# Determination of the pressure required for a target density in In5As2P3 (R3m)

Calculations at the PET-MAD-S 1.6 level with UPET were used to find the pressure for which the density of In5As2P3 (R3m) equals 5.284 g/cm³ to within 0.020 g/cm³. The available settings are restricted to 0, 1.5, 3 and 6 GPa.

The first calculation, performed at 0 GPa, yielded 5.066 g/cm³.

The value obtained so far was too low. Since pressure raises the density, the search moved to 1.5 GPa, which gave 5.185 g/cm³.

From a straight line through the two most recent points, the target is expected at about 2.7 GPa. The run at 3 GPa, the nearest available setting, yielded 5.297 g/cm³.

The deviation from the target of 5.284 g/cm³ is smaller than the tolerance, and the search was stopped at this point.